For CuSbSe2 (R3m), the pressure that brings the mean nearest-neighbour distance to 2.514 Å within 0.002 Å was sought through calculations with PBE in GPAW 26.7.0. Calculations can be performed only at the following settings: 0, 0.5, 1 and 2 GPa.

The first run, at 2 GPa, gave 2.496 Å. Because pressure usually brings the atoms closer together, a value that is too low indicates on which side the next setting should lie. Accordingly, 0.5 GPa was tried, with a result of 2.525 Å.

A straight line through the last two runs reaches the target at about 1.07 GPa. The nearest available setting, 1 GPa, gave 2.514 Å. With this, the target was reached to within the tolerance after three runs in total.